# Finding the biaxial strain in the (100) plane that gives MgZnO2 (Pmma) the wanted density

We want the biaxial strain in the (100) plane at which MgZnO2 (Pmma) has a density of 4.429 g/cm³, within 0.010 g/cm³. The calculations for this are done with PBE+D3(BJ) in GPAW 26.7.0. Only the settings -2, -1, 0, +1 and +2 % can be used for the runs, so we have to pick from this list.

For a start, we try 0 %, which gives 4.475 g/cm³.

The value so far is too high. Since stretching a crystal usually lowers its density, the next run uses +1 %, and it gives 4.425 g/cm³. Good, that lies within the tolerance of the target value. The search ends here.